The question is which biaxial strain in the (001) plane brings the strain normal to the plane of Sr3Co2Cl2O5 (I4/mmm) to 1.4 %, within 0.3 %. It is answered with PBEsol in VASP 6.6.1. Values are available at -2, -1, +1 and +2 %. Other settings have no entries.

At -2 %, the first run gives 3.4 %. So far the result is too high. We know that a crystal that is stretched in a plane usually gets thinner across it. This points to -1 %, which gives 1.6 %. The target is met within the tolerance. The search ends after two runs.